This search concerns CO2 (rutile). We want its maximum zone-centre phonon frequency without LO shift to come to 2276.87 cm⁻¹, within 0.50 cm⁻¹, by choosing the pressure. Each setting is calculated with rVV10 in the unnamed plane-wave code. The calculations can be done only at 0, 1, 2 and 4 GPa.

The first run is at 0 GPa. It gives 2274.21 cm⁻¹. The first run was made at an extreme setting. Its result was too low. That leaves only the settings on one side. The next choice is 2 GPa, which gives 2279.21 cm⁻¹. A linear estimate from the last two runs points to about 1.1 GPa. We take the nearest setting, 1 GPa. The result is 2276.61 cm⁻¹. This value is close enough to the target. No further runs are needed.